**The shortest interatomic distance of crystals of space group R-3 that contain oxygen and the search for a match**

Which of 12 crystals of space group R-3 that contain oxygen comes to a shortest interatomic distance of 1.893 Å, within 0.007 Å, is found by calculating the candidates one after another with PBEsol in the unnamed plane-wave code. The mean atomic mass of every candidate is already known and is listed in the table below.

| candidate | mean atomic mass (u) |
|---|---|
| Ba2TaBiO6 | 76 |
| MnNiO3 | 32 |
| ZnGeO3 | 37 |
| ZnSnO3 | 46 |
| LiVC2O6 | 18 |
| MgSnO3 | 38 |
| CdTiO3 | 42 |
| Al2O3 | 20 |
| TiZnO3 | 32 |
| TiGeO3 | 34 |
| LiNbO3 | 30 |
| Sr2CrOsO6 | 51 |

Earlier results for crystals of space group R-3 that contain oxygen show that those with a higher mean atomic mass mostly have a larger shortest interatomic distance as well. This trend guides the choice among the candidates.

For Al2O3, tried first, the shortest interatomic distance is 1.837 Å. The last result lies below the target, which calls for a higher mean atomic mass. The candidate LiNbO3, at 30 u, yields 1.886 Å. The value now falls within the accepted range around the target, so this is the crystal the search was after.